Calculations with PBEsol in Quantum ESPRESSO 7.5 are used to find a suitable pressure for PtS (P4_2/mmc). The target is a Poisson's ratio of 0.427. The tolerance is 0.002. The available settings are limited to 0, 2.5, 5, 7.5 and 10 GPa.

The first run is at 0 GPa. It gives 0.395.

With 2.5 GPa, the second run gives 0.407. It is chosen because the first run, made at the end of the range, gave a value that is too low. Only one side of the range was left to search.

A straight line through the last two runs reaches the target at about 6.7 GPa. The nearest available setting is 7.5 GPa. The run at 7.5 GPa gives 0.427.

The target of 0.427 is reached within the tolerance. The search stops after three runs.